At which strain along [0001] under uniaxial stress does the density of GdGa3O6 (R3) come to 7.18 g/cm³, within 0.01 g/cm³? Calculations with PBEsol, run in VASP, are used to answer this. Runs are restricted to the settings -2.4, -1.2, 0, +1.2 and +2.4 %.

The search begins at 0 %, which gives 7.14 g/cm³. So far the result is too low. It is known that stretching a crystal usually lowers its density. The next setting was therefore -1.2 %, which gave 7.18 g/cm³. At -1.2 %, 7.18 g/cm³ is obtained, which meets the target of 7.18 g/cm³. This took two runs in all.